# Tuning the strain normal to the plane of Ag3Sb (P-6m2) by biaxial strain in the (0001) plane

At what biaxial strain in the (0001) plane does the strain normal to the plane of Ag3Sb (P-6m2) reach 1.747 %, within 0.200 %? Calculations with PBEsol in Quantum ESPRESSO were used to find out. Calculations are available only at the following settings: -2, -1, +1 and +2 %.

At +2 %, the starting point, the result is -2.072 %. The value so far is too low. Since a crystal that is stretched in a plane usually gets thinner across it, the next setting to try is -1 %, which gives 0.915 %.

A straight line through the last two runs reaches the target at about -1.8 %. The nearest available setting is -2 %, which gives 1.861 %. The search is finished: the result lies within the tolerance, reached in three runs.